The aim of this part of the work was to locate the biaxial strain in the (001) plane for which the volume per atom of InN (rock salt) equals 12.562 Å³ within a tolerance of 0.020 Å³. The calculations were carried out with PBEsol in Quantum ESPRESSO. Since runs are possible only at 0, +0.8, +1.6 and +2.4 %, the answer is restricted to these values.

The search started from +2.4 %, which gives a value of 12.835 Å³. It is known that stretching a crystal usually gives it more volume. As the current result was too high, this pointed to +1.6 % as the next setting, and the run there gave 12.718 Å³. The straight line defined by the last two results crosses the target at approximately +0.53 %, so the next run was made at +0.8 %, the nearest available setting. It yields 12.603 Å³. Although the change went the right way, it was too small, and the next calculation was therefore made further on, at 0 %. It yields 12.490 Å³. No available setting reached the target of 12.562 Å³ within the tolerance. Although it lies between the results for the adjacent settings 0 % and +0.8 %, both miss it, with +0.8 % coming closest at 12.603 Å³. A straight line between the two results would reach the target at about +0.51 %.

The runs described above are summarized in the following table in the sequence in which they were made.

| strain (%) | volume per atom (Å³) |
|---|---|
| 2.4 | 12.835 |
| 1.6 | 12.718 |
| 0.8 | 12.603 |
| 0 | 12.490 |